For Al4GaAsP4 (R3m), we look for the pressure that brings the mean nearest-neighbour distance to 2.3295 Å, within 0.0040 Å. Each setting is calculated with GFN1-xTB, using tblite 0.8.0. Only the following settings can be run: 0, 2, 4, 6 and 8 GPa.

A first calculation at 0 GPa gives 2.3985 Å. So far the result is too high. From physics we know that pressure usually brings the atoms closer together. Following that, the next run is at 2 GPa, which gives 2.3773 Å. A straight line through the last two runs reaches the target at about 6.5 GPa. The nearest available setting is 6 GPa, which gives 2.3420 Å. A linear estimate through the two latest runs points to about 7.4 GPa. Taking the nearest setting, 8 GPa, we obtain 2.3269 Å. The result falls within the tolerance. No further runs are needed.